A search for a given formation energy among crystals that contain vanadium

We search 10 crystals that contain vanadium for a formation energy of -0.53 eV/atom, within 0.05 eV/atom, using PET-OMat-S calculations in UPET, one candidate after another. Earlier calculations give the mean nearest-neighbour distance of each candidate, listed in the table below.

| candidate | mean nearest-neighbour distance (Å) |
|---|---|
| TaVIr2 (P4/mmm) | 2.6866 |
| Ti3Ta2VN6 (Amm2) | 2.1266 |
| V2CrWN2 (P4mm) | 2.0301 |
| V3Al3Bi2Sb (C2) | 2.7700 |
| V2PC (P6_3/mmc) | 2.1604 |
| VMo3N4 (P-3m1) | 2.1430 |
| TaVC2 (R-3m) | 2.1522 |
| Ti2VCN2 (I4mm) | 2.0787 |
| TaNbVN3 (P3) | 2.0354 |
| VCo3NiMo (C2) | 2.5150 |

In earlier results for crystals that contain vanadium, crystals with a larger mean nearest-neighbour distance mostly show a higher formation energy. That is the rule used here to select candidates. Starting with Ti3Ta2VN6, the result is -1.40 eV/atom. Too low. A larger mean nearest-neighbour distance is needed, so TaVIr2 (2.6866 Å) is next, giving -0.55 eV/atom. This crystal matches the target of -0.53 eV/atom within the tolerance, so it is the one we were looking for.